Calculations with PBE in GPAW are used to find the biaxial strain in the (001) plane for which SrO (rock salt) attains a mean nearest-neighbour distance of 2.5479 Å, to within 0.0040 Å. The settings considered here are restricted to -3, -2, -1 and 0 %.

The first run, at 0 %, yields 2.6027 Å. It is known that stretching a crystal usually moves its atoms apart. With the current value too high, the calculation was therefore repeated at -1 %, which yielded 2.5767 Å. From a straight line through the two most recent results, the target is expected at about -2.1 %. The run is made at -2 %, the nearest available setting, and gives 2.5507 Å. The target is thus reached within the tolerance, and the search was completed after three runs.